I used LDA in the unnamed code to find which of 9 crystals of the NiAs type reaches a formation energy of -1.228 eV/atom. The tolerance was 0.060 eV/atom, and each run covered one candidate. For all candidates, the mean atomic mass is known beforehand:

```
candidate  mean atomic mass (u)
NbSe                      85.94
NbTe                     110.25
NbN                       53.46
GeSn                      95.67
TaN                       97.48
CoGe                      65.78
GaBi                     139.35
NbS                       62.48
TaC                       96.48
```

Earlier results tell us something about crystals of the NiAs type. When the mean atomic mass is higher, the formation energy is mostly higher too. I relied on that.

1. The search began with GeSn. That gives 0.160 eV/atom.
2. The result is above the target. I moved to a crystal with a lower mean atomic mass, NbN with 53.46 u. It comes out at -1.385 eV/atom.
3. From the last two runs, a linear estimate gives a mean atomic mass of roughly 57.75 u. NbS has 62.48 u, the nearest of those left. The result is -1.238 eV/atom.

This is the one. The search among the crystals stops here.